Adjusting strain along [100] under uniaxial stress to reach a chosen mean nearest-neighbour distance in SiGe2Pb (Pmm2)

Target: a mean nearest-neighbour distance of 2.5218 Å for SiGe2Pb (Pmm2), within 0.0008 Å. To get there, the strain along [100] under uniaxial stress is changed and each run is calculated in VASP 6.6.1 with PBEsol. Calculations are limited to -1.6, -0.8, 0, +0.8 and +1.6 %.

Run 1, at -1.6 %, yields 2.5056 Å. Stretching a crystal usually moves its atoms apart. With the value too low, that points to 0 % as the next setting. Result: 2.5137 Å. On a linear estimate the target lies at about +1.60 %. The closest setting that can be run is +1.6 %: 2.5223 Å. Target reached, and the search ends after three runs.